We have 12 films with (110) faces. We want one whose ionisation energy is 5.949 eV, give or take 0.100 eV. Candidates are calculated one by one with PBE in VASP. Earlier calculations give the band gap of each candidate. They are listed below.

```
candidate       crystal structure                     film  band gap (eV)
InSb(110)             zinc blende                   14.1 Å          0.404
CdS(110)              zinc blende                    6.3 Å          1.762
GeSn(110)             zinc blende          6.5 Å, H-capped          0.836
CsRbPtCl6(110)              F-43m                   14.7 Å          1.887
ZrHfO4(110)                I4_1/a                    7.2 Å          3.612
SnSiO4(110)              I4_1/amd                    4.6 Å          1.732
CePdBi(110)          half-Heusler                    4.9 Å          0.201
LiPS3(110)                   C2/m                   22.5 Å          1.931
Sc4AlN5(110)               I4/mmm                    4.5 Å          0.795
SiC(110)              zinc blende         20.1 Å, H-capped          1.546
Ga2Ag2S3O(110)                  –    8 Å, O at the surface          1.092
Ga5Sb2As3(110)                  –  10 Å, Sb at the surface          0.351
```

Earlier results for films with (110) faces show a pattern. Those with a larger band gap mostly have a higher ionisation energy. This guides our choice. Our first choice is LiPS3(110). The calculation gives 6.426 eV. That is too high. So we pick a crystal with a smaller band gap: SiC(110), whose band gap is 1.546 eV. It gives 5.057 eV. The last two results, joined by a straight line, point to a band gap of roughly 1.797 eV. Next: CdS(110) (1.762 eV), result 5.892 eV. That matches 5.949 eV. The search ends after three runs.